The task is to find, among 8 crystals of four elements, a crystal with a volume per atom of 37.9 Å³ give or take 1.0 Å³. We work through the candidates one by one, using AM05 in SIESTA 5.4.2.

The table below lists the mean atomic mass of each candidate, which is already known.

| candidate | structure | mean atomic mass (u) |
|---|---|---|
| Ba2ScTaO6 | P4/mmm | 60 |
| Fe2RuBiO6 | R3 | 52 |
| Zn3Hg2Se3S2 | R3m | 90 |
| Rb2CdPbBr6 | P4/mmm | 97 |
| HfCoSi2Ge2 | R3m | 73 |
| CsPbICl2 | P4/mmm | 108 |
| TiVMoN3 | Imm2 | 39 |
| La6MgInC2 | P4/mmm | 100 |

Earlier results show that, for crystals of four elements, the volume per atom is mostly larger where the mean atomic mass is higher. This is the rule we use to pick candidates. We begin with TiVMoN3, which gives 9.3 Å³. We are too low, which points to a crystal with a higher mean atomic mass. With 97 u, Rb2CdPbBr6 fits, and it gives 38.2 Å³. With that, this crystal meets the target of 37.9 Å³, and no further candidates need checking.